Identification of a crystal with a specified Debye temperature among crystals of space group Immm that contain sulfur

The following question is considered: which of 9 crystals of space group Immm that contain sulfur has a Debye temperature of 211.94 K, within 10.00 K? The Debye temperature is obtained with MACE-MPA-0 in MACE, one candidate after another.

The mean nearest-neighbour distance of each candidate is known from earlier calculations and is listed in the table below.

| candidate | mean nearest-neighbour distance (Å) |
|---|---|
| GePb2Se2S | 2.90 |
| Sc3SN2 | 2.24 |
| Ca2MgS3 | 2.72 |
| Sr2CuS2O | 2.38 |
| CdPb2Se2S | 2.88 |
| MgPb2Se2S | 2.84 |
| Sc3S2N | 2.39 |
| Sc2TeS2 | 2.64 |
| CaS2 | 2.38 |

For crystals of space group Immm that contain sulfur, a larger mean nearest-neighbour distance has mostly been found to go with a lower Debye temperature in earlier results, and the choice of the next candidate is guided accordingly. The calculation is first performed for CaS2, yielding a Debye temperature of 303.27 K. This result is too high, so a crystal with a larger mean nearest-neighbour distance is taken next: Sc3S2N, with a mean nearest-neighbour distance of 2.39 Å. It gives 567.23 K. For Sc3S2N, the result departs from the target instead of approaching it. The mean nearest-neighbour distance therefore cannot be the sole guide, and the search goes on. Since the value exceeds the target, a candidate with a larger mean nearest-neighbour distance is chosen, namely CdPb2Se2S (2.88 Å). The calculation yields 187.48 K. If the last two results are joined by a straight line, the target corresponds to a mean nearest-neighbour distance of about 2.85 Å. Among the remaining crystals, MgPb2Se2S, at 2.84 Å, lies nearest. It yields 209.56 K. The target of 211.94 K is met within the tolerance, and the search among the crystals ends here.